This section asks what biaxial strain in the (0001) plane brings the minimum direct gap of BP (wurtzite) to 2.609 eV. A tolerance of 0.010 eV applies, and the calculations use PBE in VASP 6.6.1. Runs can be carried out at -2, -1, 0, +1 and +2 %, and at no other setting.

At 0 %, the first calculation gives 2.735 eV.

The value so far exceeds the target. To find the direction, a second run is made at −2 %, which gives 2.808 eV.

Since the last step went the wrong way, +2 % is tried instead. It gives 2.607 eV.

With this value the target is reached within the tolerance. The search is complete.